**Finding the biaxial strain in the (001) plane that gives Na2GeO3 (Cmc2_1) the wanted density**

This search concerns Na2GeO3 (Cmc2_1). We want the biaxial strain in the (001) plane at which its density is 3.227 g/cm³, within 0.004 g/cm³. All runs use PBEsol in SIESTA. You can run the calculation at 0, +0.75, +1.5 and +2.25 %, but at no other setting.

The first run is at +2.25 %. It gives 3.197 g/cm³. The value so far is too low. Since stretching a crystal usually lowers its density, we move to +1.5 %. It gives 3.227 g/cm³. The result is within the tolerance. The search is done.